One of 13 crystals that contain hydrogen is to be found whose electronic permittivity is 5.14, to within 0.20. PBEsol calculations in VASP 6.6.1 treat one candidate at a time. Known minimum direct gaps of the candidates, from earlier calculations:

| candidate | structure | minimum direct gap (eV) |
|---|---|---|
| InH3O3 | P6_3/m | 2.7 |
| NaLi2H3 | P-3m1 | 3.6 |
| K2PdH4 | I4/mmm | 2.6 |
| Na2LiAlH6 | Fm-3m | 2.6 |
| Cs2LiGaH4F2 | C2/m | 2.4 |
| BaHF | half-Heusler | 3.7 |
| Mg3SbH3 | Pm-3m | 1.5 |
| CsKHCl | P4mm | 3.2 |
| CsHClF | Ima2 | 5.2 |
| Mg3BiH3 | Pm-3m | 1.4 |
| Li2PdH4 | I4/mmm | 2.0 |
| SrCaH4 | Pmc2_1 | 3.6 |
| KLaZnH6 | P3m1 | 1.5 |

Guide: among crystals that contain hydrogen, earlier results link a larger minimum direct gap with a lower electronic permittivity in most cases.

The first candidate is Mg3SbH3. Its electronic permittivity comes out as 7.05.

The result is above the target. A larger minimum direct gap is needed, so InH3O3 (2.7 eV) comes next and gives 3.25.

The last two results give a linear estimate of about 2.1 eV for the minimum direct gap. Among the rest, Li2PdH4 (2.0 eV) is nearest. It gives 5.16.

That is the crystal we were looking for, found after three runs.